Here we search 12 crystals of space group I-42d for a minimum optical phonon frequency of 94.9 cm⁻¹, to within 4.0 cm⁻¹. Each candidate is calculated in turn with PET-OMAD-S, using UPET. The table below shows each candidate's volume per atom, as found in earlier calculations.

```
candidate  volume per atom (Å³)
CdGeP2                     22.1
NaPN2                      10.8
MgGeN2                     11.8
GaCuSe2                    21.5
MgCdO2                     13.9
CdSiAs2                    23.7
CsInS2                     31.3
CuSbN2                     13.1
InCuSe2                    24.1
TlCuSe2                    25.1
AlCuSe2                    21.3
ZnGeAs2                    22.4
```

The choice is guided by a trend seen earlier for crystals of space group I-42d: those with a larger volume per atom tend to have a lower minimum optical phonon frequency.

First up is CdGeP2, which gives 57.8 cm⁻¹. Since the value falls short, we turn to AlCuSe2, with a smaller volume per atom of 21.3 Å³. The result is 59.1 cm⁻¹. The result is below the target. Moving to a smaller volume per atom, we try MgCdO2 (13.9 Å³), which gives 94.6 cm⁻¹. This is the crystal we were looking for, found after three runs.